Finding the biaxial strain in its plane that gives Si3Ge3As2P4 (single layer) its wanted film height

The task: find the biaxial strain in its plane that gives Si3Ge3As2P4 (single layer) a film height of 4.938 Å, within 0.008 Å. We use PBEsol in GPAW 26.7.0. The available runs use 0, +1, +2 and +4 %, and nothing lies in between.

A first run at +2 % returns 4.900 Å. The result lies below the target, and one run leaves the direction open. We therefore calculate at +4 % and find 4.821 Å.

A straight line through the last two runs reaches the target at about +1.0 %. The nearest available setting is +1 %, and it gives 4.940 Å. With this value inside the tolerance, no further run is needed.